# Search among crystals of space group P1 that contain sulfur for a target Young's modulus

We require a crystal, from 12 crystals of space group P1 that contain sulfur, whose Young's modulus is 76.84 GPa (tolerance 2.00 GPa). Each candidate is calculated in turn with LAMMPS at the Stillinger-Weber level.

Earlier calculations give the following values of volume per atom for the candidates.

| candidate | volume per atom (Å³) |
|---|---|
| Cd5Hg3Te6SeS | 31.821 |
| Zn2CdSe2S | 23.360 |
| ZnCd4HgSe5S | 26.406 |
| Cd4TeSe2S | 28.416 |
| Zn10TeSe3S6 | 21.735 |
| Hg4TeSeS2 | 27.812 |
| Zn3CdHg2S6 | 22.289 |
| Hg4Te2SeS | 29.918 |
| Zn3Cd8HgSe10S2 | 25.946 |
| Zn3Hg3Se2S4 | 23.429 |
| Cd10Hg2Te10SeS | 32.543 |
| Cd12TeSeS10 | 25.758 |

In crystals of space group P1 that contain sulfur, earlier calculations show the Young's modulus tending to be lower when the volume per atom is larger. Candidates are chosen with this in mind.

First candidate: Cd12TeSeS10, giving a Young's modulus of 93.47 GPa.

The value exceeds the target. We therefore moved to Hg4Te2SeS, whose volume per atom is larger at 29.918 Å³, and obtained 44.61 GPa.

The last two results, joined by a straight line, point to a volume per atom of about 27.174 Å³. Hg4TeSeS2, with 27.812 Å³, is the closest remaining candidate and gives 52.35 GPa.

This is below the target, so a crystal with a smaller volume per atom was chosen next: Zn3Cd8HgSe10S2, whose volume per atom is 25.946 Å³. It gives 79.73 GPa.

The straight line through the two latest results meets the target at a volume per atom of about 26.143 Å³. Among the remaining crystals ZnCd4HgSe5S, with 26.406 Å³, is closest, and its result is 77.22 GPa.

This crystal meets the requirement, and no further candidates need checking.